For SiGeO4 (I4_1md), we are looking for the biaxial strain in the (001) plane that gives a band gap of 3.056 eV within 0.010 eV. Each run is a PBEsol calculation in GPAW. For now, the set of settings we can run is limited to -1, -0.5, 0, +0.5 and +1 %.

We started at -1 % and got 3.118 eV. A value that is too high from the very end of the range narrows things down to one side. Our next run therefore used -0.5 %, and it returned 3.055 eV. We are now within the tolerance of the target, so no further runs are needed. In total the search took two runs. If we interpolate between the runs, a value of exactly 3.056 eV corresponds to about -0.508 %.